Si (diamond): setting the band gap by shear strain between [110] and [001]

At which shear strain between [110] and [001] does the band gap of Si (diamond) reach 1.16 eV, within 0.01 eV? Calculations with SCC-DFTB in DFTB+ answer this. Runs are possible only at 0, +1.12, +2.25 and +3.38 %.

The search begins at 0 %, with a result of 1.27 eV. Starting from an extreme setting gave a value that was too high. That leaves settings on one side only, and +2.25 % comes next, with a result of 1.16 eV. The target of 1.16 eV is met within the tolerance, and the search is complete after two runs.